For Ti3GeO8 (C2), we look for the strain along [100] under uniaxial stress at which the minimum direct gap equals 6.103 eV within a tolerance of 0.007 eV. The answer is found by running PBE0 calculations in VASP at several settings. Structural relaxation was done in a separate, earlier step with PBEsol, and the values here were computed on the resulting structures. The settings available for runs are -3.6, -2.4, -1.2 and 0 %, and each run uses exactly one of them.

A first calculation at 0 % returns 5.966 eV. The search began at one end of the settings, where the result turned out too low. Only one direction was left open after that, and the following run, at -1.2 %, gave 6.018 eV. From a straight line through the previous two points, the target should lie at about -3.2 %. The run at -3.6 %, the closest setting available, returns 6.104 eV. This meets the target of 6.103 eV within the tolerance, and the search stopped after three runs in total.